Using PBE+D3(BJ) in CP2K 2026.2, we look for a crystal with an effective electron mass of 0.560 mₑ, within 0.010 mₑ, among 13 crystals that contain oxygen. The candidates are calculated one by one.

From earlier calculations we already know the minimum direct gap of every candidate. Here they are:

| candidate | structure | minimum direct gap (eV) |
|---|---|---|
| BaSrMgTeO6 | F-43m | 1.59 |
| PbO | P4/nmm | 2.00 |
| CdH2O2 | P-3m1 | 2.02 |
| GaPO4 | I-4 | 4.91 |
| Sr2SO | R-3m | 2.82 |
| ZnSn7O8 | Cm | 0.95 |
| LaAlO3 | cubic perovskite | 3.48 |
| CaH2O2 | P-3m1 | 4.25 |
| KLi7O4 | P-43m | 4.26 |
| LiIO4 | I4_1/a | 1.12 |
| CsSbH2O4 | P2_1 | 2.77 |
| SrSn2PbO6 | Pmm2 | 1.67 |
| MgZnSn2O6 | R3 | 1.81 |

Earlier results tell us something useful here: among crystals that contain oxygen, the effective electron mass is mostly larger when the minimum direct gap is larger. The choice of candidates follows this trend.

1. The first candidate is Sr2SO, and its effective electron mass comes out as 0.444 mₑ.
2. The value is too low, so we choose CaH2O2, which has a larger minimum direct gap of 4.25 eV. The calculation gives 0.479 mₑ.
3. We need a higher result, which points to a larger minimum direct gap. GaPO4, with 4.91 eV, gives 0.562 mₑ.

That is close enough to the target of 0.560 mₑ, so the search ends with this crystal after three runs.